Adjusting biaxial strain in the (111) plane to reach a target Fermi velocity in ZnCu (CsCl type)

The aim is to find the biaxial strain in the (111) plane at which the Fermi velocity of ZnCu (CsCl type) reaches 13.041 ×10⁵ m/s, within 0.006 ×10⁵ m/s, using PBEsol calculations in VASP. We can run the calculations at -1.5, -0.75, 0, +0.75 and +1.5 %, and at no other settings.

A first run at -0.75 % comes out at 12.974 ×10⁵ m/s. That is too low, and one run does not show which way to go, so a second run follows at 0 %. It gives 12.939 ×10⁵ m/s.

Using a straight line through the two latest results gives about -2.19 %, and the run at -1.5 %, the nearest setting, gives 13.039 ×10⁵ m/s. Being within the tolerance, this result concludes the search.